The runs below search 15 crystals of three elements for one with a band gap of 0.905 eV, within 0.080 eV. Candidates are taken in turn, and each is calculated with B3LYP in PySCF. Structural relaxation was done in a separate, earlier step with PBE+D3(BJ), and the values here were computed on the resulting structures. The known mean atomic masses of the candidates are given in the table that follows.

| candidate | structure | mean atomic mass (u) |
|---|---|---|
| In2TeSe | R3m | 109.05 |
| Cd2AsI | P3m1 | 106.66 |
| SnSeS | P2/m | 76.58 |
| InAuCl4 | C2/m | 75.60 |
| Al2TeSe | R3m | 65.13 |
| Mo2TeS3 | P3m1 | 69.28 |
| Zr2Se3S | P3m1 | 75.24 |
| WMoSe4 | P-6m2 | 99.28 |
| AlB3N4 | Pmm2 | 14.43 |
| AlInS3 | Cm | 47.60 |
| AgBiCl4 | C2/m | 76.44 |
| WSeS | P-3m1 | 98.29 |
| WMoS4 | P-6m2 | 68.01 |
| GePbAs2 | R3m | 107.42 |
| Sn2Se3S | P3m1 | 84.40 |

In earlier results for crystals of three elements, a smaller band gap mostly appears together with a higher mean atomic mass, and the search used this relation to decide which candidates to calculate.

Calculating AlInS3 first yields a band gap of 2.333 eV.

To bring the value down, the search turns to Sn2Se3S, which has a higher mean atomic mass of 84.40 u. Its result is 1.601 eV.

Since the value lies above the target, the search moves to a higher mean atomic mass and takes WMoSe4 (99.28 u), which yields 1.734 eV.

With WMoSe4, the result moved the wrong way despite the rule of thumb, so other factors besides the mean atomic mass play a part. The search is continued. Since the value lies above the target, the search moves to a higher mean atomic mass and takes GePbAs2 (107.42 u), which yields 0.532 eV.

A linear estimate from the last two results suggests a mean atomic mass of about 104.89 u. Among the crystals not yet calculated, Cd2AsI is the closest, at 106.66 u, and its result is 0.857 eV.

With this the search ended, since this crystal meets the target of 0.905 eV, after five runs in total.